Selecting among crystals of space group P1 by their mean nearest-neighbour distance

This page records a search among 15 crystals of space group P1 for a mean nearest-neighbour distance of 2.5802 Å (tolerance 0.0300 Å). Each candidate was calculated individually with PBEsol as implemented in VASP.

The mean atomic mass is available for all candidates and is tabulated here.

| candidate | mean atomic mass (u) |
|---|---|
| Zn2Cd3TeSeS3 | 77 |
| YAlGaN3 | 38 |
| Mg4SiGe3N8 | 28 |
| TaNbP2 | 84 |
| Y2TaNbO8 | 48 |
| Na2CaZrO4 | 30 |
| MgZnCd2Te2Se2 | 91 |
| In2SbAs | 107 |
| ZnHgSnSe3S | 93 |
| Li6Sb2Se5S | 51 |
| GaIn3Te3S | 104 |
| MgZnCd2Te3S | 91 |
| Al2TeSe2 | 68 |
| Ta3Nb3P4N2 | 81 |
| Be2SiSnSb3As | 76 |

For crystals of space group P1, earlier results indicate that the mean nearest-neighbour distance is mostly larger where the mean atomic mass is higher. The choice of candidates follows this tendency. For Y2TaNbO8, the first candidate, the calculated mean nearest-neighbour distance is 2.0285 Å. The value lies below the target. GaIn3Te3S, whose mean atomic mass is higher at 104 u, is therefore calculated next and gives 2.8522 Å. Linear estimate from the last two results: a mean atomic mass of about 86 u. The closest remaining candidate is TaNbP2, at 84 u. It gives 2.5149 Å. The next candidate is MgZnCd2Te2Se2, selected for its higher mean atomic mass of 91 u, since the previous value was too low. Its result is 2.5642 Å. This crystal meets the target within the tolerance and is the one sought.